Target for Y3Sc2InN6 (P2/m): a minimum direct gap of 0.41 eV, within 0.01 eV. I change the strain along [100] under uniaxial stress and calculate each setting with PBEsol in VASP 6.6.1. Runs are possible at -1.5, -0.75, 0, +0.75 and +1.5 % and at no other setting.

At 0 % the result is 0.48 eV. That is too high, and one run does not tell me which way to go, so I made a second run at -1.5 %. It gives 0.41 eV. Done. -1.5 % gives 0.41 eV, close enough to 0.41 eV.